Setting the volume per atom of CuInS2 (I-42d) by varying the biaxial strain in the (001) plane

Using HSE06 in the unnamed code, we search for the biaxial strain in the (001) plane at which the volume per atom of CuInS2 (I-42d) equals 21.700 Å³, give or take 0.020 Å³. Since calculations could be done at 0, +1, +2 and +3 % only, the question must be answered among these values.

The search opens with a run at 0 %, which gives 21.537 Å³. The value so far is too low. Since stretching a crystal usually gives it more volume, the next setting to try is +1 %, which gives 21.697 Å³. We have thus reached 21.700 Å³ within the tolerance, and the search finishes here.